The aim is to find, among 12 crystals of three elements, a crystal with a maximum zone-centre phonon frequency without LO shift of 729 cm⁻¹, accepted within 20 cm⁻¹. Each candidate is calculated separately with MACE-MPA-0+D3(BJ), using MACE 0.3.16.

Earlier calculations provide the mean nearest-neighbour distance for every candidate, as shown in the following table.

\begin{tabular}{lr}
\hline
candidate & mean nearest-neighbour distance (Å) \\
\hline
Si3GeO8 (Cmmm) & 1.79 \\
ScInN2 (R3m) & 2.11 \\
ScAlO3 (Cm) & 1.88 \\
LaScO3 (P3m1) & 2.19 \\
Sb2Te2Se (R-3m) & 2.99 \\
TiBr2F2 (Cmmm) & 2.15 \\
Al6SbAs5 (P3m1) & 2.46 \\
Al4SbP3 (P-43m) & 2.40 \\
LiBiBr4 (C2/m) & 2.78 \\
YNbO4 (P2\_1) & 2.04 \\
ZrSn3S8 (C2/m) & 2.57 \\
Al5GaN6 (R32) & 1.89 \\
\hline
\end{tabular}

In earlier results for crystals of three elements, the maximum zone-centre phonon frequency without LO shift mostly falls as the mean nearest-neighbour distance rises, so that a larger mean nearest-neighbour distance goes with a lower maximum zone-centre phonon frequency without LO shift. The candidates are chosen accordingly. The search begins with ScAlO3, which gives 803 cm⁻¹. Because the value is too high, the search turns to YNbO4, which has a larger mean nearest-neighbour distance (2.04 Å). The calculation gives 736 cm⁻¹. This value matches 729 cm⁻¹ within the tolerance, so this crystal is the one that was looked for.